**Solution: choosing the pressure that gives ScZrInCo2 (Cmmm) its wanted lattice parameter b**

Question: which pressure gives ScZrInCo2 (Cmmm) a lattice parameter b of 9.898 Å, within 0.007 Å? It is answered by runs with LDA in VASP 6.6.1. Only the following settings are available: 0, 2.5, 5 and 7.5 GPa.

To begin, 5 GPa is tried, giving 9.857 Å. Next step: 2.5 GPa, chosen because the value is too low and pressure usually shortens the lattice parameters. This run gives 9.901 Å. The search therefore ends here, after two runs, with a result close enough to 9.898 Å.